## Screening crystals of three elements by maximum zone-centre phonon frequency without LO shift

Which of these 8 crystals of three elements reaches a maximum zone-centre phonon frequency without LO shift of 508.61 cm⁻¹, to within 20.00 cm⁻¹? To find out, we run PBEsol calculations in VASP, one crystal after another.

For reference, the candidates and their mean nearest-neighbour distances from earlier calculations are:

| candidate | mean nearest-neighbour distance (Å) |
|---|---|
| VInO4 (C2/m) | 1.773 |
| NbGaN2 (P3m1) | 1.981 |
| LuTlS2 (R-3m) | 2.791 |
| K3Br2Cl (P-6m2) | 3.216 |
| Y2BiO2 (I4/mmm) | 2.471 |
| Cd3Br4F2 (I4/mmm) | 2.419 |
| AlCoAg2 (P4/mmm) | 2.663 |
| HfSn3O6 (P4/mmm) | 2.199 |

For crystals of three elements, earlier calculations suggest that as mean nearest-neighbour distance rises, maximum zone-centre phonon frequency without LO shift tends to fall. The choice of the next candidate follows this trend.

To begin, we calculate LuTlS2 and obtain 277.11 cm⁻¹.

That is too low, so we move to a crystal with a smaller mean nearest-neighbour distance: Cd3Br4F2, at 2.419 Å. It gives 504.10 cm⁻¹.

That matches 508.61 cm⁻¹ within the tolerance, so this crystal is the one, found after two runs.